The target is a volume per atom of 24.14 Å³ for GaSb (zinc blende), within 0.30 Å³. The setting to vary is the share of Sb replaced by As. Each run uses PBEsol in VASP 6.6.1. The available settings are 0, 25, 50, 75 and 100 %, and no others.

The first run is at 50 %. It gives 25.56 Å³. Too high. One point cannot show the direction. We try 100 % and get 22.68 Å³. A linear estimate from the last two runs gives about 75 %. The closest setting we can use is 75 %. The result is 24.12 Å³. This meets the target 24.14 Å³. No further runs are needed.

For reference, the table below shows each run in turn.

```
share replaced (%)  volume per atom (Å³)
50                                 25.56
100                                22.68
75                                 24.12
```